We seek the thickness of a film with (10-10) faces at which the ionisation energy of AlSb (wurtzite) comes to 5.192 eV, within 0.020 eV. Each run is a calculation with HSE06@PBE in GPAW 26.7.0. A separate relaxation with PBEsol supplied the crystal structures. Calculations can be run only at the settings 3.8, 7.5, 11.3 and 15.1 Å.

Starting at 11.3 Å, we obtain 5.147 eV. The result lies below the target. A single run cannot reveal the trend, so the next run is at 15.1 Å. The value there is 5.115 eV. The direction was wrong, so the search reverses. The run at 7.5 Å gives 5.205 eV. This value is close enough to the target of 5.192 eV. No further run is needed.